This search looks for the pressure at which the Fermi velocity of CuAgSn (I4mm) hits 10.732 ×10⁵ m/s to within 0.030 ×10⁵ m/s, using PBE as implemented in Quantum ESPRESSO. Before these calculations, all structures had been relaxed with r2SCAN. Calculations can be done at 0, 4, 8 and 16 GPa, and at no other setting.

A first calculation at 0 GPa yields 10.403 ×10⁵ m/s. With the first run at an end of the range and its value too low, there is just one side left to search. Next in line is 4 GPa, giving 10.586 ×10⁵ m/s. Drawing a straight line through the last two points puts the target near 7.2 GPa. So we go to 8 GPa, which gives 10.741 ×10⁵ m/s. That is close enough to 10.732 ×10⁵ m/s to count, so the search ends after three runs.

The runs described above are listed below in the order in which they were made.

| pressure (GPa) | mean Fermi velocity (×10⁵ m/s) |
|---|---|
| 0 | 10.403 |
| 4 | 10.586 |
| 8 | 10.741 |